The task is to pick out, from 10 crystals of four elements, a crystal whose effective electron mass is 2.057 mₑ within 0.070 mₑ. Each candidate is calculated in turn with WC, using SIESTA. The relaxation of the structures was done separately, with r2SCAN, before these calculations. Here is the band gap of each candidate, as known from earlier calculations:

```
candidate   structure  band gap (eV)
ScGe3H3S6         R3m           1.14
LaNbGe2O8       I-4m2           2.49
Y2AlGa3N6          Cm           1.65
HfSi4GeN8          Pm           2.75
Si4GePbN8          Pm           1.75
Sr2ZrTiO6        Pmm2           2.40
Al2Ga3InP6         Cm           1.30
Sr3HfTiO7        I4mm           1.83
BaSn2PbO6      P4/mmm           0.75
KGaSiO4          P6_3           4.03
```

The choice was guided by earlier results for crystals of four elements, where those with a larger band gap mostly had a larger effective electron mass. First came LaNbGe2O8. Its effective electron mass came out at 2.399 mₑ. Since the result is above the target, I moved to a smaller band gap and took Sr3HfTiO7 (1.83 eV), which gave 0.647 mₑ. A linear estimate from the last two results points to a band gap of about 2.36 eV. I took Sr2ZrTiO6, the nearest of those left with 2.40 eV, and got 1.789 mₑ. After three runs, the search has come up empty. Going by the results so far and the rule we used to steer it, the crystal we want should have a band gap between 2.40 eV and 2.49 eV, but none of the remaining candidates falls in that range. The closest we got was Sr2ZrTiO6, at 1.789 mₑ.